Calculations with PBE in VASP determine the biaxial strain in the (001) plane at which CdPbTe2 (C2/m) has a mean nearest-neighbour distance of 3.110 Å, to within 0.002 Å. The available settings are limited to -1.5, -1, -0.5 and 0 %.

First run, at 0 %: 3.131 Å. The last result was too high. Given that stretching a crystal usually moves its atoms apart, −0.5 % is chosen next. It yields 3.120 Å. A straight line through the last two runs reaches the target at about −0.95 %. The nearest available setting, −1 %, gives 3.109 Å. This meets the target of 3.110 Å within tolerance, so no further runs are needed.